Screening crystals of space group I4/mmm that contain oxygen for a crystal with a given maximum zone-centre phonon frequency without LO shift

We want to find, among 12 crystals of space group I4/mmm that contain oxygen, one whose maximum zone-centre phonon frequency without LO shift is 524 cm⁻¹ to within 10 cm⁻¹. Each candidate is calculated in turn with r2SCAN in the unnamed plane-wave code.

Earlier calculations provide the mean nearest-neighbour distance of each candidate, and we list these values here.

| candidate | mean nearest-neighbour distance (Å) |
|---|---|
| Ca4As2O | 2.5677 |
| Ba2ZrO4 | 2.2565 |
| VPb2O4 | 2.1217 |
| Ba2SiO4 | 2.0689 |
| Ba2PbO4 | 2.2745 |
| Ba2GeO4 | 2.1531 |
| Pb4Bi2O | 2.7760 |
| Mg4Bi2O | 2.4207 |
| Ca2VO4 | 2.0043 |
| As2SeO2 | 2.2905 |
| P2SeO2 | 2.1951 |
| Ba2SnO4 | 2.2349 |

Earlier results help here. Among crystals of space group I4/mmm that contain oxygen, those whose mean nearest-neighbour distance is larger mostly have a maximum zone-centre phonon frequency without LO shift that is lower, and this guides the choice.

The first candidate is P2SeO2, and its maximum zone-centre phonon frequency without LO shift comes out as 477 cm⁻¹.

That falls short, so a crystal with a smaller mean nearest-neighbour distance is next. For VPb2O4, with a mean nearest-neighbour distance of 2.1217 Å, we find 526 cm⁻¹.

That settles the search: this crystal is the one that was looked for.